### Selection by lattice parameter a among crystals with the Heusler structure

The 11 crystals with the Heusler structure are searched for a lattice parameter a of 6.3991 Å, within 0.0600 Å, by calculating one candidate at a time with PBEsol in VASP. Each candidate's mean atomic mass is known beforehand and listed below.

```
candidate  mean atomic mass (u)
TiFeCo2                   55.39
MnGaFe2                   59.09
LiAlCu2                   40.25
ZrInNi2                   80.86
FePd2Rh                   92.90
ZrRu2Sn                  103.02
Li2CuBi                   71.60
LiIn2Sn                   88.82
Y2TlAg                   122.52
GaFe2Ir                   93.41
TiNi2Ag                   68.28
```

Earlier results for crystals with the Heusler structure show that a higher mean atomic mass mostly goes with a larger lattice parameter a. This guides the choice among the candidates. First candidate: FePd2Rh, giving 6.0636 Å. Too low, hence a higher mean atomic mass. ZrRu2Sn, at 103.02 u, gives 6.3972 Å. The value falls inside the tolerance, so the search stops with this crystal.